At what biaxial strain in the (110) plane does the density of NbP (I4_1md) come to 6.50 g/cm³ (within 0.03 g/cm³)? To find out, we ran AM05 calculations in Quantum ESPRESSO. Runs can only be done at the following settings: -3, -1.5, 0, +1.5 and +3 %.

The first run, at 0 %, gives 6.65 g/cm³.
Given that stretching a crystal usually lowers its density, and with the last value too high, the search moves on to +3 %. That run gives 6.34 g/cm³.
A straight line through the last two runs reaches the target at about +1.5 %. The nearest available setting is +1.5 %, which gives 6.49 g/cm³.
That lands within the tolerance, so we are done after three runs.